Among 9 crystals that contain bismuth, a crystal with a band gap of 1.74 eV, within 0.10 eV, was sought. Candidates were calculated one after another using WC in Quantum ESPRESSO. These calculations started from structures that had already been relaxed with r2SCAN.

Each candidate is listed below with its mean atomic mass, which was known before the search.

```
candidate   structure  mean atomic mass (u)
GaNiIrBi       Pmn2_1                132.40
AlGaBi2          P3m1                128.67
NbBiO4           Cmmm                 60.98
LaAl2BiO6      P4/nbm                 49.78
Ta2PbBi2O9     I4/mmm                 80.79
AlBiO3            R3c                 56.79
InNi4Bi         P-6m2                 93.10
BiBr3          P6_3/m                112.17
Bi3As5Te6          Pm                126.22
```

Earlier results for crystals that contain bismuth showed that those with a higher mean atomic mass mostly had a smaller band gap. This guided the choice of candidates.

The search began with AlBiO3, whose band gap came out as 2.80 eV. The value was too high. The search moved to a higher mean atomic mass with Ta2PbBi2O9 (80.79 u), which gave 1.75 eV. This crystal met the tolerance, and the search ended with it. In total, two runs were made.